**Finding the strain along [0001] under uniaxial stress that gives Ti2Te3 (P-31c) a chosen volume per atom**

At which strain along [0001] under uniaxial stress does the volume per atom of Ti2Te3 (P-31c) reach 25.70 Å³, within 0.01 Å³? We answer this with PET-OMat-S calculations in UPET. We can run the calculation only at -1.6, -0.8, 0, +0.8 and +1.6 %.

At -1.6 %, the starting point, the calculation yields 25.49 Å³. The value so far is too low. Since stretching a crystal usually gives it more volume, the next run moves to 0 %, which gives 25.64 Å³. Drawing a straight line through the last two results, we expect the target at about +0.64 %. The nearest setting we can use is +0.8 %, which yields 25.70 Å³. The value falls within the tolerance, which concludes the search.